Biaxial strain in the (001) plane and the volume per atom of Si5Ge3 (Pmm2)

This section determines the biaxial strain in the (001) plane at which the volume per atom of Si5Ge3 (Pmm2) reaches 21.782 Å³, within 0.030 Å³, using PBEsol calculations in GPAW. Calculations are available only at the settings 0, +1, +2 and +3 %.

A first calculation at 0 % yields 21.106 Å³. It is known that stretching a crystal usually gives it more volume. As the result so far is too low, the search moves to +2 %, where the value is 21.590 Å³. A linear estimate from the last two results places the target near +2.8 %. The closest setting available, +3 %, yields 21.791 Å³. The result therefore matches the target of 21.782 Å³ within the tolerance, and no further runs are needed.